### Identifying one of the crystals of space group I-4m2 with a specified volume per atom

This entry records a search among 14 crystals of space group I-4m2 for one with a volume per atom of 25.26 Å³, to within 0.40 Å³. Candidates are calculated one after another using Stillinger-Weber in LAMMPS. As a guide, the mean atomic mass of each candidate is tabulated below.

```
candidate   mean atomic mass (u)
ZnCd2Se3                    87.9
ZnCd2SeS2                   72.2
Zn5Te2SeS2                  72.5
ZnCd2Te3                   112.2
ZnHg6S7                    106.7
Zn3Te2S                     80.6
Zn2HgTe3                   119.0
ZnCd2Se2S                   80.0
ZnHg2Se3                   117.2
Hg5Te4Se                   159.2
Zn5Se4S                     67.5
Hg5Te3Se2                  154.4
Zn5Te3Se2                   86.8
ZnHg2S3                     93.8
```

Earlier results for crystals of space group I-4m2 show that those with a higher mean atomic mass mostly have a larger volume per atom. This trend guides the choice of candidates here.

For Zn5Te3Se2, the first candidate, the calculation gave 26.15 Å³. As the value is too high, the search moved to a lower mean atomic mass, choosing Zn3Te2S (80.6 u). The calculation gave 25.49 Å³. This identifies the crystal in question, and no further candidates were examined.